The question considered here is the strain along [001] under uniaxial stress at which Ti2Ta2AlRu5 (Amm2) attains a volume per atom of 14.436 Å³, with a tolerance of 0.010 Å³. Calculations with PBEsol, carried out in VASP 6.6.1, are used to answer it. Calculations are available only at -2, -1, 0, +1 and +2 %.

At −1 %, the starting point, the calculation gives 14.459 Å³. The value obtained so far is too high. Since stretching a crystal usually gives it more volume, the next setting is −2 %, which gives 14.411 Å³. No available setting meets the target. The results for the adjacent settings −2 % and −1 % bracket 14.436 Å³, yet both fall outside the tolerance. The nearest result is that of −1 %, namely 14.459 Å³, and a straight line between the two results reaches the target at roughly −1.5 %.